## The biaxial strain in the (11-20) plane required for a chosen volume per atom in AlGa5Sb6 (P3m1)

At which biaxial strain in the (11-20) plane does the volume per atom of AlGa5Sb6 (P3m1) come to 27.11 Å³, to within 0.05 Å³? We answer this question with PET-OMAD-S+D3(BJ) calculations in UPET 0.3.1. Runs may be carried out at -1.5, -0.75, 0, +0.75 and +1.5 %, and at no other settings.

A first calculation at 0 % gives a value of 27.61 Å³. We know from physics that stretching a crystal usually gives it more volume. With the present value too high, the appropriate next setting is −0.75 %, and the calculation there gives 27.35 Å³.

A linear estimate from the last two results places the target near −1.44 %. We therefore run at −1.5 %, the nearest setting available, and obtain 27.09 Å³. This agrees with the target within the tolerance, and the search concludes.